The aim is the pressure at which GeSb2Te4 (I-4m2) has a density of 6.46 g/cm³, to within 0.01 g/cm³. Calculations use PBEsol in VASP. The available settings are 0, 0.5, 1 and 2 GPa. No other setting can be run.

First, 0 GPa: the run gives 6.38 g/cm³.

It is known that pressure raises the density. Because the current value is too low, the next run used 1 GPa and obtained 6.51 g/cm³.

The last two runs, joined by a straight line, point to about 0.62 GPa. At 0.5 GPa, the nearest available setting, the result is 6.45 g/cm³.

Since the result is within the tolerance, the search ends.